# Finding the share of Au replaced by Pt that gives ScAu (CsCl type) a chosen density of states near the Fermi level

The aim is a density of states near the Fermi level of 0.731 states/eV per atom for ScAu (CsCl type), within 0.009 states/eV per atom, and the setting to vary is the share of Au replaced by Pt. Each run is an AM05 calculation in SIESTA 5.4.2. Runs are possible at 0, 33.3, 66.7 and 100 %, and at no other settings.

Starting at 0 %, I find 0.828 states/eV per atom. My first run used a setting at one end of the range, and the value came out too high. That leaves settings on one side only, so I try 33.3 % next, which gives 0.729 states/eV per atom. The result lies within the tolerance of the target, so I am done after two runs.